For Ba2Na2H3F3 (P-4m2), runs with PBEsol+D3(BJ) in SIESTA 5.4.2 search for the pressure that brings the minimum direct gap to 3.584 eV, within 0.006 eV. Sampling is restricted to 0, 3, 6 and 12 GPa, with nothing in between.

With 3 GPa as the starting point, the value is 3.558 eV. With the value below target and no direction yet known, a run at 12 GPa follows and yields 3.622 eV. Drawing a straight line through the last two points puts the target near 6.7 GPa, so 6 GPa comes next and gives 3.587 eV. The target of 3.584 eV is met within the tolerance, and the search is complete after three runs.